Using PET-OMAD-S in UPET 0.3.1, we calculate the bulk modulus of 8 crystals of space group P3m1 that contain sulfur one by one until a value of 53.1 GPa, within 0.5 GPa, is found.

As a starting point, the table below gives the mean nearest-neighbour distance of each candidate, taken from earlier calculations.

```
candidate   mean nearest-neighbour distance (Å)
Mg4TeSe2S                                2.5531
MgCd3Se2S2                               2.5418
MgHg3Se2S2                               2.5540
Hg4TeSe2S                                2.6303
Zn4TeSe2S                                2.4220
Zn2Hg2TeS3                               2.4355
AlAgS2                                   2.3979
Cd4TeSe2S                                2.6163
```

Earlier results for crystals of space group P3m1 that contain sulfur show that those with a larger mean nearest-neighbour distance mostly have a lower bulk modulus. This tendency guides the choice among the candidates. The first candidate is MgHg3Se2S2, with a bulk modulus of 51.8 GPa. This is too low, so a crystal with a smaller mean nearest-neighbour distance comes next: MgCd3Se2S2, whose mean nearest-neighbour distance is 2.5418 Å. It gives 53.2 GPa. No further crystals need to be examined, since this one meets the target within the tolerance.